We search for the pressure that brings the lattice parameter c of Al2Ga2AsP3 (Pm) to 6.799 Å ± 0.003 Å, using PBE in GPAW. Runs are restricted to 0, 0.5, 1, 1.5 and 2 GPa, with no intermediate settings possible.

The first run, at 0 GPa, gives 6.815 Å. The current value is too high. It is known that pressure usually shortens the lattice parameters. Accordingly, 0.5 GPa comes next and yields 6.800 Å. The tolerance is met, and the search concludes.